Goal: find one of 13 crystals of space group R3m that contain nitrogen with a formation energy of 0.4652 eV/atom, within 0.0600 eV/atom. Candidates are calculated one by one with PBE in Quantum ESPRESSO 7.5. The following table gives the known mean nearest-neighbour distance of the candidates. All values are from earlier calculations.

| candidate | mean nearest-neighbour distance (Å) |
|---|---|
| ScGaN2 | 2.01 |
| CrMoCN | 2.05 |
| Hf3V2CN4 | 2.18 |
| Ga3CoN | 1.95 |
| ScGa2InN4 | 2.20 |
| AlIn3Sb3N | 2.36 |
| ZrTi2Nb2N5 | 2.18 |
| YAlN2 | 2.00 |
| BaHfNCl | 2.53 |
| CoCu3N | 1.79 |
| ZrTaCN | 2.24 |
| CoNi3N | 1.74 |
| Hf3N2 | 2.26 |

The search relies on a rule for crystals of space group R3m that contain nitrogen. From earlier results, those with a larger mean nearest-neighbour distance mostly show a lower formation energy.

The search begins with Ga3CoN, which gives 0.2289 eV/atom. The result is below the target. Next is CoCu3N, whose mean nearest-neighbour distance is smaller, at 1.79 Å. It gives 0.4713 eV/atom. The search is complete. This is the crystal it was looking for.